**Finding the strain along [100] under uniaxial stress that gives Mo10Si3Ge3 (Fmm2) a wanted volume per atom**

The aim is to find the strain along [100] under uniaxial stress at which Mo10Si3Ge3 (Fmm2) has a volume per atom of 14.598 Å³, to within 0.010 Å³. Runs are made with PBE in GPAW 26.7.0. The available settings are -3.6, -2.4, -1.2 and 0 %. Runs at other values are not possible.

The first run, at 0 %, gives 14.868 Å³. So far the result is too high. From physics we know that stretching a crystal usually gives it more volume. Following that, the next run is at -2.4 %, which gives 14.691 Å³.

A straight line through the last two runs reaches the target at about -3.7 %. The nearest available setting is -3.6 %, which gives 14.603 Å³. The result falls within the tolerance. No further runs are needed.

The following table sets out each of these runs in the order in which it was made.

```json
[
  {"strain (%)": 0, "volume per atom (Å³)": 14.868},
  {"strain (%)": -2.4, "volume per atom (Å³)": 14.691},
  {"strain (%)": -3.6, "volume per atom (Å³)": 14.603}
]
```